At what biaxial strain in the (001) plane does SnCl4 (P2/c) reach a volume per atom of 26.414 Å³, within 0.010 Å³? I addressed this with a series of rev-vdW-DF2 calculations in CP2K 2026.2. Calculations can be carried out only at the following settings: -4.5, -3, -1.5 and 0 %.

The initial calculation at 0 % resulted in 27.111 Å³.

Given that stretching a crystal usually gives it more volume, and that the value so far was too high, the appropriate next setting was -3 %. At this setting I found 26.453 Å³.

The result approached the target but did not reach it. Going on to -4.5 % gave 26.418 Å³.

The result agrees with the target within the tolerance, and the search was complete after three runs.